At which biaxial strain in the (001) plane does Ge5SnN8 (Pm) attain a volume per atom of 13.2 Å³ within 0.1 Å³? I address this question with PET-OMat-S in UPET. The settings available to me were -1.2, 0, +1.2 and +2.4 %, and I have no results in between.

A first calculation at 0 % results in 13.4 Å³. At this point my result was too high. It is known that stretching a crystal usually gives it more volume, so the next setting I chose was −1.2 %, and it yielded 13.2 Å³. This is close enough to 13.2 Å³ to meet the tolerance, and I stopped there.